The aim was to identify, among 10 crystals that contain nitrogen, a crystal whose band gap is 2.6 eV to within 0.1 eV, with each candidate calculated in turn by PBEsol in VASP 6.6.1. The volume per atom of each candidate is known from earlier calculations and is listed in the following table.

```json
[
  {"candidate": "ZrN (rock salt)", "volume per atom (Å³)": 11.8},
  {"candidate": "Si3N4 (P-43m)", "volume per atom (Å³)": 9.9},
  {"candidate": "GaIn3N4 (P3m1)", "volume per atom (Å³)": 14.4},
  {"candidate": "Sc5Al11N16 (P1)", "volume per atom (Å³)": 11.5},
  {"candidate": "BH8C2N (P-1)", "volume per atom (Å³)": 8.6},
  {"candidate": "ScAl3N4 (Cmc2_1)", "volume per atom (Å³)": 11.3},
  {"candidate": "Ga3AlN4 (Cmc2_1)", "volume per atom (Å³)": 11.1},
  {"candidate": "Si3N4 (Fd-3m)", "volume per atom (Å³)": 8.3},
  {"candidate": "YN (NiAs type)", "volume per atom (Å³)": 14.2},
  {"candidate": "Y2AsN (P4/mmm)", "volume per atom (Å³)": 19.4}
]
```

In earlier results for crystals that contain nitrogen, crystals with a larger volume per atom mostly had a smaller band gap, which guides the selection here.

Calculated first, Y2AsN has a band gap of 0.0 eV.

The value lies below the target, and the next candidate, GaIn3N4, has a smaller volume per atom of 14.4 Å³. It yields 0.0 eV.

As the result is too low, Si3N4 (P-43m) was taken next because of its smaller volume per atom, 9.9 Å³, and it gives 2.6 eV.

This matches the target of 2.6 eV within the tolerance, so this crystal is the one in question.